Which of 12 crystals of four elements has a formation energy of -2.026 eV/atom, within 0.100 eV/atom? The formation energy is calculated with PBE+U in VASP for one candidate at a time.

The following table gives the known mean atomic mass of each candidate.

```
candidate     structure  mean atomic mass (u)
Gd3CrBeS7          P6_3                    63
NaCr3O2F6        P2_1/c                    27
SrFeAgF6          P-31c                    41
BaAl2Fe2O7         C2/c                    35
EuGd2Pd9As6        C2/m                   104
GdZn2Al2Ni         Cmcm                    67
Lu2MnNiO6        P2_1/c                    56
Mn3FeNi3O8         C2/m                    35
Sr2Zn5Co2F18        P-1                    36
Gd2Cu4Au2As5     I4/mmm                   103
VFeAu2F7           Imma                    58
Li3Cr2NiO6         C2/m                    23
```

The choice is guided by earlier results for crystals of four elements: in these, a higher mean atomic mass mostly comes with a higher formation energy.

To begin with, Lu2MnNiO6 is calculated and yields -2.897 eV/atom.

The value falls short, so the choice falls on a higher mean atomic mass: GdZn2Al2Ni (67 u) yields -0.362 eV/atom.

A straight line through the last two results puts the target at a mean atomic mass of about 60 u. Of those left, VFeAu2F7 comes nearest (58 u), and it gives -2.025 eV/atom.

Since this is within the tolerance of the target value, this crystal is the one that was looked for, found after three runs.